This section searches 13 crystals that contain scandium for a minimum direct gap of 0.836 eV within 0.040 eV. Each candidate is calculated in turn with r2SCAN in VASP. The crystal structures come from an earlier relaxation with rev-vdW-DF2.

For all candidates, the mean atomic mass is known in advance, as the following table shows.

| candidate | mean atomic mass (u) |
|---|---|
| Sc2Ge2S5 (P-3m1) | 44 |
| ScGe2SbS5 (P3m1) | 52 |
| Sc4PbTe7 (P-3m1) | 107 |
| ScGeSb3Te7 (P3m1) | 115 |
| ScGe2SbTe5 (P3m1) | 106 |
| Sc4CdTe7 (P-3m1) | 99 |
| Sc2Ge2Se5 (P-3m1) | 70 |
| ScGe2SbSe5 (P3m1) | 79 |
| Sc2Ge2O5 (P-3m1) | 35 |
| ScGeBiTe4 (R3m) | 120 |
| ScInAsCl (R3m) | 68 |
| Sc2Ge2Te5 (P-3m1) | 97 |
| ScBN2 (Cm) | 21 |

Among crystals that contain scandium, a higher mean atomic mass mostly goes with a smaller minimum direct gap, according to earlier results. The search uses this to pick the next candidate. We calculate Sc2Ge2O5 first and obtain 1.158 eV. Since the result is too high, the next candidate has a higher mean atomic mass. We choose ScInAsCl (68 u) and obtain 1.731 eV. The result for ScInAsCl goes against the rule of thumb and away from the target, showing that the mean atomic mass does not settle the question alone. We continue with ScGeBiTe4, whose mean atomic mass is higher at 120 u, because the last result is too high. This yields 0.838 eV. This crystal meets the target of 0.836 eV, and the search stops.